Which of these 12 crystals of space group P6/mmm has a density of 7.5 g/cm³, within 0.7 g/cm³? To find out, we calculate the density candidate by candidate, with r2SCAN in VASP.

The table below lists the mean atomic mass of each candidate, which is already known.

| candidate | mean atomic mass (u) |
|---|---|
| Cs | 132.91 |
| W | 183.84 |
| Sb | 121.76 |
| La2O3 | 65.16 |
| Sr3ZnB2 | 58.31 |
| TlGe2 | 116.55 |
| Os | 190.23 |
| NaHg2 | 141.39 |
| Hf2Si | 128.35 |
| Li | 6.94 |
| Ga | 69.72 |
| MgB2 | 15.31 |

In earlier results for crystals of space group P6/mmm, crystals whose mean atomic mass is higher mostly have a density that is higher. This gives us a reasonable order in which to try the candidates. For La2O3, the first crystal we calculate, the density is 4.7 g/cm³. This is too low, so we turn to a crystal with a higher mean atomic mass: Ga, whose mean atomic mass is 69.72 u. It gives 6.3 g/cm³. We are below the target, and a crystal with a higher mean atomic mass comes next: TlGe2, at 116.55 u. Its result is 7.3 g/cm³. The result lies within the tolerance, which makes this the crystal sought. No further candidates need to be checked.